Using r2SCAN in GPAW, we calculate the minimum direct gap of 11 crystals that contain molybdenum one by one until a value of 1.462 eV, within 0.040 eV, is found. The calculations start from structures previously relaxed with r2SCAN+D3(BJ).

The table below gives the known mean atomic mass for every candidate.

```
candidate	structure	mean atomic mass (u)
WMoTeSe3	P3m1	107.38
MoSnS4	P-6m2	57.15
MoSe2	P6_3/mmc	84.63
Mo2SeS3	Pm	61.18
Mo2TeSe2S	Pm	84.92
W2Mo2Te5S3	Pm	107.81
W3MoS8	R3m	75.33
MoO3	Ama2	35.99
MoTeS	P6_3mc	85.20
MoS2	P6_3/mmc	53.36
Mo2SeS3	Cm	61.18
```

Earlier results for crystals that contain molybdenum show that those with a higher mean atomic mass mostly have a smaller minimum direct gap. This guides the choice of candidates.

As the first candidate, Mo2SeS3 (Cm) has a minimum direct gap of 1.566 eV.

To lower the result, we select W3MoS8, with a higher mean atomic mass of 75.33 u. Its value is 1.861 eV.

The value for W3MoS8 lies further from the target than expected from the mean atomic mass. This shows that the mean atomic mass is not all that counts. The search proceeds. Being above the target, the result calls for a higher mean atomic mass. The next candidate, MoTeS at 85.20 u, gives 1.460 eV.

This matches the target of 1.462 eV, so the search ends with this crystal.